A target maximum atomic spin moment among crystals that contain vanadium

Using PBE+U in VASP, we calculate the maximum atomic spin moment of 14 crystals that contain vanadium one at a time until one lies within 0.20 μB of 4.14 μB.

The table below lists the volume per atom of each candidate from earlier calculations.

```
candidate	structure	volume per atom (Å³)
SrVZnF7	C2	13.6
CaV3Rh4O12	Im-3	11.0
VWO5	Pnma	16.8
Ca2VFeO5	Cc	13.0
K2V2FeO7	P-42_1m	18.0
V2InSbO6	P1	12.3
K2V2O5F2	C2/c	18.2
Ba2VGa3O8	P2_1	16.6
V2ZnO4	I4_1/a	11.2
NaTiV2F11	C2/m	13.4
V2S2O11	C2/c	13.6
V4Mn3Fe2O18	P-1	11.4
Na2VSi3O9	R3	13.5
NaVO3	C2/c	15.0
```

For crystals that contain vanadium, earlier results link a larger volume per atom to a smaller maximum atomic spin moment in most cases. The choice of candidates follows this rule. Starting with Ba2VGa3O8, we get 1.86 μB. Since the value is below the target, the next choice is Ca2VFeO5, whose volume per atom is smaller at 13.0 Å³. The result is 4.15 μB. The search ends with this crystal, which meets the target after two runs.